A target band gap among crystals with the zinc-blende structure

Which of 10 crystals with the zinc-blende structure has a band gap of 1.879 eV, within 0.080 eV? To find out, we run r2SCAN+D3(BJ) calculations in GPAW, one candidate per run. For the structures, we used ones already relaxed with r2SCAN, a separate method from the one used here.

For every candidate, we already know the mean atomic mass, listed here:

```
candidate  mean atomic mass (u)
GaN                       41.87
MgSe                      51.64
BAs                       42.87
AlAs                      50.95
InP                       72.90
ZnSe                      72.18
GeSn                      95.67
GaAs                      72.32
BP                        20.89
BeSe                      43.99
```

Because earlier results for crystals with the zinc-blende structure show a higher mean atomic mass mostly paired with a smaller band gap, the mean atomic mass guides which candidate to try.

The search opens with GaAs, with a band gap of 1.013 eV. Below the target. Next is MgSe, whose mean atomic mass is lower at 51.64 u, giving 3.360 eV. Taking a straight line through the last two results, the target lands at a mean atomic mass near 64.69 u, so we try ZnSe, at 72.18 u, and get 1.876 eV. That matches 1.879 eV, so the search ends here after three runs.